At which pressure does LiF (rock salt) reach a maximum zone-centre phonon frequency without LO shift of 364.1 cm⁻¹, within 5.0 cm⁻¹? We determine this by PBEsol calculations with Quantum ESPRESSO 7.5. Each run must use one of the settings 0, 3, 6 and 12 GPa. Other settings are not available.

Run 1 is made at 3 GPa. Result: 338.2 cm⁻¹.

That is too low. With one run we cannot tell which way to go, so a second run is made at 12 GPa. It gives 414.6 cm⁻¹.

A straight line through the two latest points gives about 6.1 GPa. We run the nearest available setting, 6 GPa, and get 366.5 cm⁻¹.

This lies within the tolerance around the target of 364.1 cm⁻¹, so the search ends after three runs.